**On the share of Sc replaced by La required for a given density of Sc (hcp)**

For Sc (hcp), the share of Sc replaced by La is sought at which the density equals 2.956 g/cm³ within a tolerance of 0.200 g/cm³. The calculations are done with PET-OMat-S in UPET. The settings for which runs can be made are limited to 0, 12.5, 50, 87.5 and 100 %. Values between or beyond these cannot be calculated.

The initial calculation at 12.5 % yields 3.608 g/cm³. The value is too high, and with only one run the direction is undetermined. The second run, at 87.5 %, gives 5.905 g/cm³.

The last step went in the wrong direction, so the next run is made on the other side, at 0 %. It gives 3.026 g/cm³. This is within the tolerance, and the search ends here.